# Finding the pressure that gives HfMoN2 (P-6m2) the wanted density

For HfMoN2 (P-6m2), we search for the pressure that gives a density of 11.44 g/cm³ within 0.03 g/cm³, calculating each setting with rev-vdW-DF2 in CP2K. Keep in mind that calculations are available only at 0, 5, 10 and 15 GPa, so the answer has to be one of these settings.

The calculation at 5 GPa comes out at 11.63 g/cm³.

So far the result is too high. Recall that pressure raises the density. Following that, we try 0 GPa next and obtain 11.44 g/cm³.

That is close enough to the target of 11.44 g/cm³, and the search ends after two runs.